The strain normal to the plane of Li2ZrTeO6 (R3) should come to 0.53 %, within 0.10 %. The question is which biaxial strain in the (0001) plane achieves this, and r2SCAN+D3(BJ)-ATM+SOC calculations in the unnamed code settle it. Runs were possible at a fixed set of values, namely -1.6, -0.8, +0.8 and +1.6 %.

The search begins at +1.6 %, which gives −1.15 %. The value stands too low at this point. Because a crystal that is stretched in a plane usually gets thinner across it, the right move is clear. The search goes to +0.8 %. There it finds −0.58 %. By a linear estimate, the target lies near −0.76 %. The next run uses the closest setting, −0.8 %. It returns 0.57 %. At −0.8 %, the result is 0.57 %. That meets the target of 0.53 %. The search took three runs.